This search covers 11 films that contain tellurium. The goal is an electron affinity of 4.11 eV, within 0.03 eV. Candidates are calculated one at a time with PBEsol in VASP 6.6.1. Previous calculations provide the band gap for all candidates. They are listed in the following table.

| candidate | crystal structure | film | band gap (eV) |
|---|---|---|---|
| MgCd2Te3(010) | Imm2 | 6.9 Å | 1.799 |
| Ge4SnTe4Se(11-20) | R3m | 8.4 Å | 0.531 |
| MgCdHgTe3(010) | Imm2 | 9.2 Å | 1.312 |
| GeSn4Te5(11-20) | R-3m | 8.8 Å | 0.359 |
| SnPb2Te2Se(10-10) | P-3m1 | 7.7 Å | 0.550 |
| ZnSnTeSe(11-20) | R3m | 10.2 Å | 1.013 |
| MgCdTe2(11-20) | P3m1 | 4.6 Å | 2.600 |
| IrSbTe(100) | Pca2_1 | 12.8 Å | 0.174 |
| NaInTe2(101) | I4/mcm | 8.1 Å | 1.081 |
| Pb4TeSe2S(110) | P4mm | 12.3 Å | 0.714 |
| Ta3In3Te4O8(001) | – | 8 Å, Te at the surface | 0.146 |

Among films that contain tellurium, a larger band gap mostly goes with a smaller electron affinity. This is known from earlier results. It guides the choice of candidates. The first calculation is for IrSbTe(100). It gives 4.65 eV. The result is above the target. The next candidate should have a larger band gap. We take NaInTe2(101), whose band gap is 1.081 eV. It gives 3.88 eV. A linear estimate from the last two results points to a band gap near 0.810 eV. The closest remaining candidate is Pb4TeSe2S(110) (0.714 eV). The result is 3.74 eV. Pb4TeSe2S(110) did not behave as the rule of thumb predicts. Its result moved away from the target. The band gap is only a rough guide. We go on. We are below the target. Next is GeSn4Te5(11-20), with a smaller band gap of 0.359 eV. Its result is 4.09 eV. The tolerance is met. We have found the crystal we were looking for.